What biaxial strain in the (001) plane puts the minimum direct gap of Al2Ga3As5 (I-4m2) at 0.79 eV? Within 0.02 eV is good enough. We try settings one by one with PBEsol in VASP. The choices are -2, -1, 0, +1 and +2 %. Those are the only settings we can run.

Start with 0 %. It comes out at 0.93 eV.

We're above the target. Which way to move? One run can't say. So we try -1 %, and get 0.97 eV.

Wrong direction. We turn around and try +1 %. Result: 0.78 eV.

That is within the tolerance. We stop here.